**Finding the pressure at which AlPd (CsCl type) has the wanted density**

We want to find the pressure at which the density of AlPd (CsCl type) comes to 8.101 g/cm³, to within 0.040 g/cm³, using PET-OMAD-S calculations in UPET. The setup allows runs at 0, 5, 10 and 20 GPa only, and nothing in between.

A first run at 0 GPa yields 7.869 g/cm³. Our current value was too low. Physics helps here: pressure raises the density. That fixes the side of the next setting, 10 GPa, and the run there gave 8.329 g/cm³. From a linear estimate through the last two points, the target lies near 5.0 GPa. We ran the closest available setting, 5 GPa, and obtained 8.111 g/cm³. The target is met at 5 GPa with 8.111 g/cm³. In total the search needed three runs.